Here I look among 14 films with (110) faces for one with a surface energy of 1.282 J/m² within 0.060 J/m², calculating each candidate in turn with PET-OMAD-S+D3(BJ) in UPET. From earlier calculations, the candidates have the following mean nearest-neighbour distances.

```
candidate     crystal structure    film  mean nearest-neighbour distance (Å)
NaAgO(110)               I4/mmm   6.6 Å                               2.1152
Cd2SeS(110)               I-42d   6.3 Å                               2.4900
SnO2(110)                rutile  16.8 Å                               2.0323
BAs(110)            zinc blende   8.5 Å                               2.0200
ZnBeTe2(110)              I-42d  10.3 Å                               2.4295
MgO(110)              rock salt  16.5 Å                               2.0608
Mg3ZnO4(110)             P4/mmm   6.4 Å                               2.0864
AgCl(110)             rock salt   3.9 Å                               2.5420
CdTe(110)           zinc blende  13.8 Å                               2.7534
GaCuSe2(110)              I-42d   5.9 Å                               2.3431
ScAlN2(110)              P4/mmm   6.4 Å                               2.0540
ZnSnAs2(110)              I-42d   6.2 Å                               2.4669
TiO2(110)                rutile   9.9 Å                               1.8742
AgGaS2(110)               I-42d  12.0 Å                               2.2956
```

Earlier results for films with (110) faces show that those with a larger mean nearest-neighbour distance mostly have a lower surface energy. I use this to choose the next candidate. I begin with NaAgO(110) and get a surface energy of 0.623 J/m². The value is too low, so the next candidate is TiO2(110), with a smaller mean nearest-neighbour distance of 1.8742 Å. It yields 1.310 J/m². The result is within the tolerance, so this is the crystal I wanted.